Target: a minimum direct gap of 2.080 eV, within 0.200 eV, among 12 crystals of space group P-4m2. Candidates are run one by one with HSEsol in VASP. The structures used here were relaxed with PBEsol in advance. Each candidate's mean atomic mass is known beforehand, as listed below.

| candidate | mean atomic mass (u) |
|---|---|
| Li4Hf2SiGeO10 | 35.9 |
| ScGaN2 | 35.7 |
| InBN2 | 38.4 |
| GaIn3N4 | 58.8 |
| In2AsP | 83.9 |
| Si3Ge | 39.2 |
| Li4Ti2SiGeO10 | 21.3 |
| Mg2SeS | 39.9 |
| HgCdTe2 | 142.1 |
| InCuSe2 | 84.1 |
| ScTaO4 | 48.3 |
| ZrHfTi2O8 | 41.1 |

Among crystals of space group P-4m2, a higher mean atomic mass has mostly gone with a smaller minimum direct gap in earlier results, and the choice follows this. Calculated first, Si3Ge has a minimum direct gap of 1.143 eV. That is too low, so a crystal with a lower mean atomic mass is next: Li4Ti2SiGeO10, at 21.3 u. It gives 5.646 eV. On a straight line through the last two points, the target lies near a mean atomic mass of 35.5 u. ScGaN2 (35.7 u) is nearest and yields 4.013 eV. Too high, so next is InBN2, with its higher mean atomic mass (38.4 u). It comes out at 1.999 eV. The match to 2.080 eV identifies this crystal as the one sought. Four runs were made in all.